## Finding the pressure that gives ZnSiB2C (Pmn2_1) the wanted lattice parameter b

For ZnSiB2C (Pmn2_1), we search for the pressure that gives a lattice parameter b of 9.979 Å within 0.030 Å, calculating each setting with LDA in SIESTA 5.4.2. Keep in mind that calculations are available only at 0, 3, 4.5 and 6 GPa, so the answer has to be one of these settings.

Starting at 0 GPa, we find 10.611 Å. So far the result is too high. Recall that pressure usually shortens the lattice parameters. Following that, we try 3 GPa next and obtain 10.296 Å.

A linear estimate from the last two points puts the target near 6.0 GPa. We take the closest setting, 6 GPa, and obtain 9.962 Å. The result lies within the tolerance, and we are done.